### Candidates among films that contain germanium with a prescribed work function

A crystal with a work function of 4.60 eV, to within 0.05 eV, is to be found among 10 films that contain germanium. Each candidate is calculated in turn with PBE in the unnamed code. The following table lists the candidates together with their mean nearest-neighbour distance, taken from earlier calculations.

| candidate | crystal structure | film | mean nearest-neighbour distance (Å) |
|---|---|---|---|
| TiGe(0001) | P6_3/mmc | 15.2 Å | 2.5261 |
| Pd2SiGe(010) | Pmc2_1 | 12.5 Å | 2.4621 |
| PtW3Si3Ge2(110) | – | 14 Å, Pt at the surface | 2.6149 |
| Hf3CoPd2Ge3(010) | Amm2 | 5.9 Å | 2.6101 |
| NiPd2IrGe2(010) | P2_1/m | 5.7 Å | 2.4369 |
| LaGeSn(100) | I-4m2 | 4.3 Å | 2.8488 |
| Ti2NiIrGe2(100) | Pmn2_1 | 7.7 Å | 2.4446 |
| TiAgGe(10-10) | P-62m | 17.5 Å | 2.6183 |
| NiPdSiGe(010) | Pmn2_1 | 17.2 Å | 2.3857 |
| NiPtGe2(010) | Pmn2_1 | 16.7 Å | 2.4440 |

In the earlier results for films that contain germanium, the work function was mostly smaller for crystals whose mean nearest-neighbour distance is larger. This trend guided the order in which candidates were examined.

First, TiAgGe(10-10) is calculated, giving a work function of 3.86 eV.

Since the value is too low, a candidate with a smaller mean nearest-neighbour distance is chosen. NiPd2IrGe2(010) (2.4369 Å) gives 4.81 eV.

A straight line through the last two results puts the target at a mean nearest-neighbour distance of about 2.4770 Å. Of the remaining candidates, Pd2SiGe(010) comes closest with 2.4621 Å, and it gives 4.31 eV.

With the result too low, NiPtGe2(010) is taken next, as its mean nearest-neighbour distance of 2.4440 Å is smaller. It gives 4.63 eV.

The target 4.60 eV is thereby met, so this crystal was taken as the one looked for.